Biaxial strain in its plane needed for a chosen band gap in GeSe (single layer)

At what biaxial strain in its plane does the band gap of GeSe (single layer) reach 0.602 eV, within 0.030 eV? Calculations with PBEsol in GPAW 26.7.0 were used to find out. Calculations are available only at the following settings: -1.5, 0, +1.5 and +3 %.

A first calculation at 0 % yields 0.874 eV. The result lies above the target. To learn which way to move, a second run was made at +1.5 %, and it gives 1.048 eV. From the last two runs, a linear estimate places the target at about -2.3 %. At -1.5 %, the closest available setting, the result is 0.585 eV. The search is finished: the result lies within the tolerance, reached in three runs.